### Determination of the biaxial strain in the (001) plane that gives Mg2ScTa (Pmm2) a prescribed density

The density of Mg2ScTa (Pmm2) depends on the biaxial strain in the (001) plane. The setting at which it reaches 5.466 g/cm³, within 0.009 g/cm³, is located here by calculations with PET-OMat-S in UPET. The available settings are restricted to 0, +0.8, +1.6 and +2.4 %, and no intermediate values can be computed.

Starting at +2.4 %, one obtains 5.293 g/cm³.

At this stage the result is too low. It is known that stretching a crystal usually lowers its density, and the search therefore moves to +1.6 %, where the value is 5.355 g/cm³.

Drawing a straight line through the two most recent results, one expects the target at roughly +0.17 %. At 0 %, the nearest setting to this, the value is 5.467 g/cm³.

This result agrees with the target of 5.466 g/cm³ within the tolerance, and the search ends after three runs.